At which pressure does the lattice parameter c of Ni2AsP (C2/m) reach 5.960 Å, within 0.005 Å? Calculations with PBEsol in VASP answer this. The available settings are 0, 2, 4, 6 and 8 GPa. No others can be used.

A first run at 6 GPa gives 5.982 Å.
The value so far is too high. It is known that pressure usually shortens the lattice parameters. The next run therefore used 8 GPa and gave 5.960 Å.
The value falls within the tolerance. The search took two runs in all.